# Finding the pressure that gives Li2S (antifluorite) the wanted density

At which pressure does the density of Li2S (antifluorite) reach 1.69 g/cm³, within 0.01 g/cm³? We answer this with calculations using PBEsol in Quantum ESPRESSO. We can only run the calculations at the following settings: 0, 1.5, 3 and 6 GPa. Values in between are not available.

Our first run is at 3 GPa. It gives 1.80 g/cm³.

Our result is too high, so we need to move the setting. We know that pressure raises the density. That points us to 0 GPa, which gives 1.69 g/cm³.

This falls within the tolerance, so the search is finished.